# Target ionisation energy among films that contain sulfur

The search covers 8 films that contain sulfur and looks for an ionisation energy of 6.03 eV within 0.05 eV. Each candidate is calculated in turn with PBE+D3(BJ) in CP2K 2026.2. Geometries were relaxed with PBEsol in a preceding step.

Earlier calculations give the band gap of each candidate:

```json
[
  {"candidate": "Zn2SeS(010)", "crystal structure": "Pmc2_1", "film": "13.4 Å", "band gap (eV)": 1.8},
  {"candidate": "ZnSiCS(11-20)", "crystal structure": "R3m", "film": "9.9 Å", "band gap (eV)": 1.0},
  {"candidate": "Zn3TeSeS(11-20)", "crystal structure": "P3m1", "film": "4.0 Å", "band gap (eV)": 2.8},
  {"candidate": "CdPbS2(10-10)", "crystal structure": "R-3m", "film": "6.9 Å", "band gap (eV)": 1.2},
  {"candidate": "Cd2HgSeS2(11-20)", "crystal structure": "P3m1", "film": "8.4 Å", "band gap (eV)": 1.3},
  {"candidate": "GaCu2BS4(100)", "crystal structure": "I-4", "film": "10.2 Å", "band gap (eV)": 1.0},
  {"candidate": "Mg3Se2S(100)", "crystal structure": "I-4m2", "film": "4.1 Å", "band gap (eV)": 3.3},
  {"candidate": "MgS(110)", "crystal structure": "rock salt", "film": "5.5 Å", "band gap (eV)": 0.5}
]
```

In earlier results on films that contain sulfur, band gaps and ionisation energies mostly rise together, a larger band gap going with a higher ionisation energy. The search relies on this.

1. First, MgS(110) is calculated. Its ionisation energy is 4.75 eV.
2. The result lies below the target, so the search moves to a larger band gap. Zn3TeSeS(11-20), at 2.8 eV, gives 5.62 eV.
3. Since the value is too low, the next candidate is Mg3Se2S(100), whose band gap is larger (3.3 eV). Result: 6.18 eV.

The search ended without a match. Based on the results so far and the search rule, the wanted crystal should have a band gap between 2.8 eV and 3.3 eV, but no untried candidate falls in that range. The closest result was that of Mg3Se2S(100), at 6.18 eV.